For SiGeO4 (P-3m1), the minimum direct gap is to be brought to 3.82 eV, within 0.02 eV, by varying the pressure. Calculations with PBE in VASP supply the values. The accessible settings are limited to 0, 2, 4 and 6 GPa.

Run one is made at 0 GPa and gives 3.66 eV. A value too low at the extreme setting leaves settings on one side only. Of these, 4 GPa comes next. Its result is 3.98 eV.

By a linear estimate from the two most recent runs, the target lies at about 2.0 GPa. At 2 GPa, the nearest available setting, the result is 3.83 eV. This meets the tolerance. The search is complete.